Finding the share of S replaced by Se that gives ZrS2 (CdI2 type) a chosen band gap

At which share of S replaced by Se does the band gap of ZrS2 (CdI2 type) equal 0.76 eV, within 0.03 eV? Calculations with LDA in VASP 6.6.1 settle it. Before these calculations, the structures had been relaxed with r2SCAN+D3(BJ). Only 0, 25, 50, 75 and 100 % can be used. Other settings are not available for runs.

A first calculation at 25 % gives 0.61 eV. The result lies below the target. A second setting is needed to see the trend. At 75 %, the value is 0.33 eV. The target lies the other way. The next setting is 0 %. It yields 0.75 eV. The result meets the target of 0.76 eV within the tolerance. The search stops after three runs.